**Finding the strain along a shortest lattice vector under uniaxial stress that gives GeSnO4 (single layer) a chosen electron affinity**

At which strain along a shortest lattice vector under uniaxial stress does the electron affinity of GeSnO4 (single layer) reach 5.706 eV, within 0.006 eV? Calculations with PBE in VASP answer this. Only a discrete set of settings can be examined here, namely -1.6, -0.8, 0, +0.8 and +1.6 %.

Starting at 0 %, we find 5.679 eV. That lies below the target, but from one point we cannot yet tell the direction. A second run at -0.8 % gives 5.651 eV. The last two runs, joined by a straight line, point to roughly +0.77 %. At +0.8 %, the nearest available setting, the result is 5.708 eV. That is within the tolerance, and the search stops here.